## Tuning the strain along [0001] under uniaxial stress to reach a chosen mean nearest-neighbour distance for NiBi (NiAs type)

The exercise asked at which strain along [0001] under uniaxial stress the mean nearest-neighbour distance of NiBi (NiAs type) reached 2.67 Å, within 0.01 Å. Calculations with PET-OMAD-S in UPET were used to answer it. Calculations were limited to the settings -2, -1, 0, +1 and +2 %.

The first run, at 0 %, gave 2.64 Å. The result so far was too low. Since stretching a crystal usually moves its atoms apart, the next run used +1 %, which gave 2.65 Å.

A straight line through the last two runs reached the target at about +3.0 %. The nearest available setting was +2 %, which gave 2.67 Å. This fell within the tolerance, so the search was complete after three runs.